Which of the films that contain aluminium has the wanted electron affinity

Among 11 films that contain aluminium, we look for an electron affinity of 4.596 eV within 0.050 eV. Candidates are run one after another, with PBEsol in VASP. Here is the band gap of each candidate, taken from earlier calculations.

| candidate | crystal structure | film | band gap (eV) |
|---|---|---|---|
| Al5As3P2(11-20) | R3m | 7.9 Å | 1.1 |
| AlIn2N3(010) | Imm2 | 10.2 Å | 0.7 |
| Al6SbAsP4(010) | Cm | 17.9 Å | 0.5 |
| AlGa4As5(11-20) | R3m | 8.0 Å | 0.9 |
| SrAl2Si2(11-20) | – | 8 Å, Sr at the surface | 0.4 |
| Al3P2N(11-20) | P3m1 | 3.6 Å | 1.8 |
| ScAl2InO6(10-10) | P-3m1 | 5.6 Å | 2.4 |
| CaAl2O4(010) | P2_1/m | 3.8 Å | 3.8 |
| Al3Ga2Sb4As(11-20) | R3m | 4.3 Å | 1.3 |
| AlAgS2(110) | I-42d | 4.0 Å | 2.7 |
| AlGaInSb3(010) | Imm2 | 4.4 Å | 0.8 |

For films that contain aluminium, those with a larger band gap mostly have a smaller electron affinity. We use this to choose the next candidate.

For AlGaInSb3(010), the first candidate, the electron affinity is 4.063 eV.

That falls short. A smaller band gap should help, so we take Al6SbAsP4(010) with 0.5 eV. It yields 4.577 eV.

That is the crystal we were after. The search ends.